Finding a wanted electronic permittivity among crystals that contain strontium

The aim is to find, among 9 crystals that contain strontium, a crystal whose electronic permittivity is 5.817 within 0.080. We use AM05 in VASP and calculate one candidate at a time. We took the structures as relaxed with r2SCAN and did not relax them again. Here are the band gaps of the candidates, from calculations done before.

| candidate | band gap (eV) |
|---|---|
| SrSnO3 (Imma) | 1.9 |
| Sr2Cu2SeSF2 (P4mm) | 1.4 |
| BaSrO2 (P4/mmm) | 2.2 |
| Ba3SrO4 (Pm-3m) | 2.1 |
| SrO2 (Cmcm) | 2.6 |
| Sr2Li2SeSF2 (P4mm) | 3.3 |
| BaSr3O4 (Pm-3m) | 2.5 |
| SrCaTi2O6 (I-42m) | 2.1 |
| SrO (rock salt) | 3.2 |

Earlier work on crystals that contain strontium shows that their electronic permittivities mostly fall as their band gaps grow, so the band gap of a candidate is a fair guide to its electronic permittivity.

Our first choice is SrO2, with a result of 2.815.

This is too low, so we go to a crystal with a smaller band gap: Sr2Cu2SeSF2, whose band gap is 1.4 eV. It gives 5.765.

This crystal meets the target of 5.817, so the search stops after two runs.